Target: a volume per atom of 15.987 Å³ ± 0.020 Å³ for B2SbAs (Cm), by adjusting the strain along [100] under uniaxial stress. Calculations: WC, SIESTA. Only the settings 0, +1, +2 and +3 % are available for runs.

A first run at +2 % yields 16.219 Å³.

The current result is too high, and stretching a crystal usually gives it more volume. The search therefore moves to 0 % and obtains 15.998 Å³. With this result inside the tolerance, the search is complete.